**Screening crystals that contain cadmium by maximum zone-centre phonon frequency without LO shift**

Among 13 crystals that contain cadmium, we want one whose maximum zone-centre phonon frequency without LO shift is 335.2 cm⁻¹, within 20.0 cm⁻¹. The maximum zone-centre phonon frequency without LO shift comes from PBEsol calculations in VASP, one crystal at a time. The table below shows the bulk modulus for each candidate. These values come from earlier calculations.

```
candidate           structure  bulk modulus (GPa)
InCd2AgSe4              I-42m               52.91
MgZnCd2S4                  Pm               63.38
Cd5HgSe3S3               P3m1               56.40
Cd6TeS5                  P31m               57.27
Mg4ZnCdO6               P-3m1              160.48
KCdF3        cubic perovskite               63.15
CdPb3S4                  R-3m               65.60
Cd5HgTe4Se2              P3m1               43.99
AlCd2CuTe4              I-42m               48.43
MgZn2CdO4                P3m1              126.31
Mg3CdTe4                   Cm               37.51
BaCd2P2                 P-3m1               58.37
Zn3CdS4                 P-43m               74.05
```

Earlier results for crystals that contain cadmium show a pattern. Those with a higher bulk modulus mostly have a higher maximum zone-centre phonon frequency without LO shift. This guides our choice. We start with MgZn2CdO4. Its maximum zone-centre phonon frequency without LO shift comes out as 586.5 cm⁻¹. This is too high. So we pick a crystal with a lower bulk modulus: MgZnCd2S4, with 63.38 GPa. It gives 335.5 cm⁻¹. This is the crystal we were looking for.